The pressure is sought at which Re3B (Cmcm) has a density of 19.465 g/cm³, within 0.040 g/cm³, using calculations with PET-OMAD-S in UPET 0.3.1. No settings other than 0, 4, 8 and 12 GPa were accessible to the calculations.

At 0 GPa, the first run yields 19.353 g/cm³. The result is too low, and because pressure raises the density, the search moves to 8 GPa, where the value is 19.773 g/cm³. A straight line through the last two runs reaches the target at about 2.1 GPa. The nearest available setting, 4 GPa, gives 19.565 g/cm³. Neither 0 GPa nor 4 GPa, adjacent among the available settings, gives a result within the tolerance, although the target of 19.465 g/cm³ lies between them. The better of the two is 4 GPa, with 19.565 g/cm³. A straight line through both results meets the target at roughly 2.1 GPa.

The runs described above are listed below in the order in which they were made.

\begin{tabular}{lr}
\hline
pressure (GPa) & density (g/cm³) \\
\hline
0 & 19.353 \\
8 & 19.773 \\
4 & 19.565 \\
\hline
\end{tabular}